The question was at which biaxial strain in the (001) plane the mean nearest-neighbour distance of ZrHf3O8 (Amm2) would reach 2.058 Å, within 0.001 Å, and we answered it with PBE calculations in VASP. Only the settings -0.8, 0, +0.8 and +1.6 % are admissible for the calculations.

We started at 0 % and got 2.066 Å. At this point the value was too high. We knew that stretching a crystal usually moves its atoms apart, so we moved to -0.8 %, which gave 2.058 Å. This result was close enough to the target of 2.058 Å, and the search ended after two runs.